# Finding the pressure at which Ba2ZrSnO6 (Fm-3m) reached the band gap we wanted

The question was at which pressure the band gap of Ba2ZrSnO6 (Fm-3m) would reach 4.694 eV, within 0.030 eV, and we answered it with PBEsol calculations in VASP. Only the settings 0, 2, 4, 6 and 8 GPa are admissible for the calculations.

The first run, at 0 GPa, gave 4.132 eV. That first run, at the outermost setting, gave a value that was too low. Nothing lay past it, so we went the other way to 4 GPa, and the result was 4.417 eV. The linear estimate from the last two runs put the target at about 7.9 GPa, so we went to 8 GPa, the nearest available setting. That gave 4.684 eV. This was close enough to 4.694 eV, so no further runs were needed.

For reference, this is every run we made, listed in the order we made them.

| pressure (GPa) | band gap (eV) |
|---|---|
| 0 | 4.132 |
| 4 | 4.417 |
| 8 | 4.684 |